Which of the crystals of space group P-6m2 has the wanted density

The task was to find a crystal with a density of 8.65 g/cm³, within 0.40 g/cm³, among 9 crystals of space group P-6m2. Calculations used PET-OMAD-S in UPET, one crystal after another. Each candidate came with a known mean atomic mass, shown below.

| candidate | mean atomic mass (u) |
|---|---|
| CrMo3C2N2 | 48.99 |
| V4AsPC2 | 41.71 |
| Ni3Cu3Sn2 | 75.52 |
| VW4N5 | 85.63 |
| K2Be2BiAs | 63.35 |
| Ba2Cu2SbP | 92.41 |
| Na3LiS4 | 25.52 |
| Al4As2S3 | 39.33 |
| PtRu3 | 124.57 |

Among crystals of space group P-6m2, a higher mean atomic mass had mostly gone with a higher density in earlier results. We used this to choose.

1. A first calculation on VW4N5 gave a density of 14.53 g/cm³.
2. Above the target. A crystal with a lower mean atomic mass was needed. We took CrMo3C2N2 (48.99 u), which gave 8.52 g/cm³.

The crystal matched the target. We stopped here.